### Looking through films with (100) faces that contain palladium for the target work function

We search 9 films with (100) faces that contain palladium for one with a work function of 5.154 eV, give or take 0.040 eV, running LDA in VASP for one candidate at a time.

Earlier calculations give the mean nearest-neighbour distance for each candidate, listed in the table below.

| candidate | crystal structure | film | mean nearest-neighbour distance (Å) |
|---|---|---|---|
| SmGa2Pd2(100) | I4/mmm | 4.1 Å | 2.555 |
| Pd2GeSn(100) | Pmn2_1 | 5.4 Å | 2.493 |
| Co3Pd4(100) | C2/m | 15.7 Å | 2.490 |
| Ni5Pd2(100) | C2/m | 8.3 Å | 2.401 |
| InPd2As(100) | Pmn2_1 | 5.3 Å | 2.491 |
| PdSe2(100) | Pa-3 | 12.4 Å | 2.454 |
| LaGa3Pd(100) | I-4m2 | 8.5 Å | 2.585 |
| LaPd2Sb2(100) | P4/nmm | 9.2 Å | 2.691 |
| PdPtSi2(100) | Pmn2_1 | 5.3 Å | 2.370 |

The choice follows a trend from earlier results: in films with (100) faces that contain palladium, the mean nearest-neighbour distance and work function mostly move in opposite directions, so a larger mean nearest-neighbour distance points to a smaller work function.

The calculation for LaGa3Pd(100), our first pick, gives 3.948 eV.

Since the value is too low, we try Ni5Pd2(100), which has a smaller mean nearest-neighbour distance (2.401 Å). Result: 5.189 eV.

That settles it. This crystal is the one sought, found after two runs.